The aim is to find the thickness of a film with (010) faces at which FeNiPd (Imm2) attains a mean nearest-neighbour distance of 2.5381 Å, to within 0.0007 Å. Calculations with EAM in LAMMPS 22 Jul 2025 provide the answer. Runs are available at 3.5, 5.3, 7 and 8.8 Å and at no other settings.

The search starts at 8.8 Å, where the result is 2.5501 Å.

With the first run at the edge of the range and its value too high, every remaining candidate lies on one side. The search turns to 5.3 Å and obtains 2.5385 Å. The value now falls within the tolerance, which ends the search after two runs.